Calculations with PBE+D3 in Quantum ESPRESSO 7.5 are used to locate the biaxial strain in the (0001) plane at which the strain normal to the plane of InAlN2 (P3m1) equals 0.580 % to within 0.060 %. Runs are available only at -1, -0.5, +0.5 and +1 %.

We begin at +1 % and obtain -0.555 %. The current value is too low, and a crystal that is stretched in a plane usually gets thinner across it. This points to -0.5 % as the next setting. It gives 0.274 %.

The last two results, joined by a straight line, point to about -1.05 %. We run the nearest available setting, -1 %, and obtain 0.547 %. The search is complete after three runs, since this value is within the tolerance.